Search over strain along [100] under uniaxial stress for a chosen volume per atom of CsLuC2O6 (C2/c)

The question is which strain along [100] under uniaxial stress brings the volume per atom of CsLuC2O6 (C2/c) to 15.34 Å³, within 0.01 Å³. Each run uses r2SCAN in VASP. Available settings for runs: -2, -1, 0, +1 and +2 %, and none in between.

The first run, at 0 %, gives 15.23 Å³. The value so far is too low. Since stretching a crystal usually gives it more volume, the next run uses +1 %, which gives 15.28 Å³.

A linear estimate from the last two runs puts the target near +2.2 %. The closest setting, +2 %, yields 15.34 Å³. This is within tolerance of the target, 15.34 Å³, and the search ends after three runs.